## A survey of crystals that contain lanthanum for a chosen formation energy

Calculations with PBE in GPAW 26.7.0 are used to identify which of 17 crystals that contain lanthanum reaches a formation energy of -1.428 eV/atom, within 0.100 eV/atom, by taking the candidates one at a time.

The following table gives the known mean atomic mass of each candidate.

| candidate | structure | mean atomic mass (u) |
|---|---|---|
| LaFe2P2 | I4/mmm | 63 |
| Cs2NaLaCl6 | Fm-3m | 64 |
| LaY3Al8 | P-4m2 | 52 |
| NaLaSn2O6 | I-42m | 50 |
| LaYNb2O8 | P2 | 45 |
| La2MnAl8 | P4/mmm | 50 |
| La2YAlO6 | P3m1 | 49 |
| LaTi2SbO6 | R3 | 45 |
| NaLaZr2O6 | I-42m | 44 |
| LaYCo6Sn4 | P6/mmm | 88 |
| Li6LaYP4 | P2/m | 33 |
| NaLaHf2O6 | P4/mmm | 61 |
| LaRu2 | cubic Laves | 114 |
| LaFe2BiO6 | R3 | 56 |
| Li2LaSn | Heusler | 68 |
| LaTaP2F2 | R-3m | 70 |
| La2TiCoO6 | Fm-3m | 48 |

Earlier results for crystals that contain lanthanum show that those with a higher mean atomic mass mostly have a higher formation energy as well. This trend guides the choice of which candidate to try next. Taking Cs2NaLaCl6 first, we obtain -2.207 eV/atom. Because the last value is too low, the next candidate should have a higher mean atomic mass. LaTaP2F2, at 70 u, is chosen and yields -1.410 eV/atom. With that, the search is over, since this crystal matches the target within the tolerance after two runs.